### Choosing the biaxial strain in the (001) plane that gives ZrW2 (cubic Laves) a target mean nearest-neighbour distance

The task in this exercise is to find the biaxial strain in the (001) plane that brings the mean nearest-neighbour distance of ZrW2 (cubic Laves) to 2.839 Å, to within 0.005 Å, using MACE-MPA-0 as implemented in MACE 0.3.16. Calculations are available only at the following settings: -3.6, -2.4, -1.2 and 0 %.

At 0 %, the first result is 2.869 Å. So far the result is too high. We know that stretching a crystal usually moves its atoms apart. Following that, the next run uses −2.4 % and yields 2.805 Å.

Drawing a straight line through the last two points gives an estimate of about −1.1 %. We run the nearest setting, −1.2 %, and get 2.837 Å. This is within the tolerance, so the search ends.